The question is which pressure gives CdTe (zinc blende) a mean nearest-neighbour distance of 2.828 Å, within 0.004 Å. It was answered by calculations with r2SCAN in VASP 6.6.1. Calculations are available only at the following settings: 0, 1, 2, 3 and 4 GPa.

At 0 GPa, the starting point, the result is 2.840 Å. The value so far is too high. Since pressure usually brings the atoms closer together, the next setting to try is 2 GPa, which gives 2.798 Å. A straight-line estimate through the last two runs lands at about 0.6 GPa. Since 1 GPa is the nearest available setting, that was run next, giving 2.818 Å. No setting reaches the target within the tolerance. The target of 2.828 Å lies between the results for 0 GPa and 1 GPa, which are neighbours, but neither is close enough. The nearer one is 1 GPa, with 2.818 Å. A straight line between the two results would hit the target at about 0.5 GPa.